Which value of the biaxial strain in the (110) plane gives Rb2CaH4 (I4/mmm) the wanted density

We sought the biaxial strain in the (110) plane at which the density of Rb2CaH4 (I4/mmm) reaches 2.48 g/cm³, within 0.01 g/cm³. The density was calculated with WC in SIESTA. Only -3, -2, -1 and 0 % are available as settings for the runs.

The first run, at -1 %, gives 2.51 g/cm³.

It is known that stretching a crystal usually lowers its density. The result so far was too high, so the next setting was 0 %. This gave 2.48 g/cm³. This is within the tolerance, and the search ends.